Out of 14 point defects in crystals that contain aluminium, one with a substitution energy of 2.54 eV is wanted, within 0.10 eV. The substitution energy of each candidate is calculated separately, with PBEsol in VASP 6.6.1. Previous calculations provide the change in volume per atom for all candidates, summarised here.

```
candidate,crystal structure,defect,change in volume (%)
Cr4AlGaC2,P-6m2,"Cd-doped, cell of 32 atoms",1.47
AlPtMo6,Pm-3,"Cu-doped, cell of 32 atoms",-0.65
Al3CuAs2Se2,P-4m2,"S-doped, cell of 32 atoms",-0.75
Al2NiO4,spinel,"Sb-doped, cell of 28 atoms",4.84
Al4SbAs2P,Pm,"Ge-doped, cell of 32 atoms",-1.53
Sc3Al2N5,R-3m,"Sn-doped, cell of 40 atoms",1.79
AlAgS2,P3m1,"Cd-doped, cell of 36 atoms",1.05
AlGa4N5,R3m,"Cd-doped, cell of 40 atoms",1.66
NbAl3,I4/mmm,"Ge-doped, cell of 36 atoms",-0.18
Al2In2SbP3,Pm,"As-doped, cell of 32 atoms",0.74
ZrAlWC,P-6m2,"Nb-doped, cell of 32 atoms",-1.00
BaAl9Fe2,P6/mmm,"Ni-doped, cell of 24 atoms",-0.12
Al2Ru,Fddd,"Cd-doped, cell of 24 atoms",1.75
Sc4AlN5,I4/m,"Cd-doped, cell of 30 atoms",1.07
```

Earlier results for point defects in crystals that contain aluminium show that those with a larger change in volume per atom mostly have a higher substitution energy. This guides the choice of candidates.

The first candidate is Sn-doped Sc3Al2N5, and its substitution energy comes out at 3.43 eV.

The result is above the target. We therefore move to a crystal with a smaller change in volume per atom, namely Cd-doped AlAgS2 (1.05 %), which gives 2.59 eV.

The result lies within the tolerance, which makes this the crystal the search set out to find.